## Transverse strain of CaMg9Co2 (P6/mmm) as a function of strain along [1-100] under uniaxial stress

The strain along [1-100] under uniaxial stress is sought at which CaMg9Co2 (P6/mmm) has a transverse strain of -0.3 %, with a tolerance of 0.1 %. Calculations with PBEsol in VASP decide the question. Calculations are available only at the following settings: -1.6, -0.8, +0.8 and +1.6 %.

Starting at -1.6 %, the result is 0.6 %. The setting -0.8 % is chosen next, since the value so far is too high and a crystal that is stretched in one direction usually shrinks across it. The calculation at -0.8 % gives 0.3 %.

A straight line through the last two runs reaches the target at about +0.80 %. The nearest available setting is +0.8 %, which gives -0.3 %. The result lies within the tolerance, so the search ends here.